Solving for pressure at a prescribed mean nearest-neighbour distance of Ba2LaRuO6 (P-1)

Question: at which pressure does the mean nearest-neighbour distance of Ba2LaRuO6 (P-1) reach 2.09 Å, within 0.01 Å? Answered by calculations with HSE06 in the unnamed plane-wave code. Given: calculations can be carried out at 0, 4, 8 and 16 GPa and at no intermediate or further setting.

First result, at 0 GPa, is 2.15 Å. The value is too high. Given that pressure usually brings the atoms closer together, the appropriate next setting is 8 GPa. The run with 8 GPa gives 2.11 Å. Not yet at the target, though moving toward it. Run at 16 GPa: 2.09 Å. This is close enough to the target, and the search ends here after three runs.

Summary of runs in the sequence carried out:

```
pressure (GPa)  mean nearest-neighbour distance (Å)
0                                              2.15
8                                              2.11
16                                             2.09
```